Band gap of K2TeOF4 (Cmcm) as a function of pressure

The aim is the pressure giving K2TeOF4 (Cmcm) a band gap of 4.594 eV, within 0.010 eV, found by PBEsol calculations in VASP. The runs are restricted to 0, 1.5, 3 and 4.5 GPa.

Initially, at 0 GPa, the value is 4.858 eV. Since the result at the extreme setting was already too high, the search continues on the one remaining side with 1.5 GPa, which gives 4.761 eV.

A linear estimate places the target at about 4.1 GPa. The run at the nearest setting, 4.5 GPa, yields 4.599 eV. This meets the target within the tolerance and concludes the search.